This section looks for the share of As replaced by Sb at which the density of states near the Fermi level of AlAs (rock salt) comes to 0.495 states/eV per atom (to within 0.006 states/eV per atom). The calculations use OFR2 in VASP 6.6.1. Runs are possible at 0, 25, 50 and 100 % and at no other settings.

We begin at 25 %, which gives 0.413 states/eV per atom. The result falls short of the target, but it does not tell us which way to go. A second run at 50 % gives 0.443 states/eV per atom. A straight line through the last two runs reaches the target at about 93 %. The nearest available setting is 100 %, which gives 0.491 states/eV per atom. The result falls within the tolerance, so no further runs are needed. In all, three runs were made.